### GaInAsP (Cm): finding the share of As replaced by Sb that gives a chosen volume per atom

For GaInAsP (Cm), the volume per atom depends on the share of As replaced by Sb. Runs with PBEsol in VASP are used to find where it equals 25.0 Å³, within 0.1 Å³. The available runs are limited to 0, 33.3, 66.7 and 100 %.

We begin at 100 %. The result is 26.8 Å³. The opening run sat at one end of the range of settings. Its value is too high. This leaves only the settings on one side. The search continues with 33.3 %, which yields 25.0 Å³. With this result the target is met within the tolerance. In total the search took two runs.